Using LDA in GPAW, we look for the pressure that brings the density of GeO2 (P6_222) to 3.98 g/cm³, within 0.02 g/cm³. Keep in mind, though, that runs are possible at 0, 3, 6 and 9 GPa and nowhere in between.

We start at 0 GPa, which gives 3.56 g/cm³. What we have so far is too low. Physics helps here: pressure raises the density. Following that, the next setting is 3 GPa, and it gives 3.68 g/cm³. From the last two runs, a straight line suggests about 10.5 GPa. So 9 GPa is next, being the nearest we have, and it comes out at 3.99 g/cm³. That is close enough, and with three runs made the search is finished.